**Finding the biaxial strain in the (010) plane at which TaW3S8 (Pmm2) reaches a set mean nearest-neighbour distance**

This search looks for the biaxial strain in the (010) plane that gives TaW3S8 (Pmm2) a mean nearest-neighbour distance of 2.413 Å, within 0.001 Å. All runs use r2SCAN+D3(BJ) in VASP. The choice is limited to -3, -2, -1 and 0 %. Runs at other settings are not possible.

First setting -2 %. The value comes out as 2.401 Å. Stretching a crystal usually moves its atoms apart. The value so far is too low. So -1 % is tried next. It gives 2.407 Å. The last two points on a straight line give about 0.0 % for the target. The run goes to 0 %, the nearest option, and gives 2.413 Å. This lies within the tolerance. The search ends.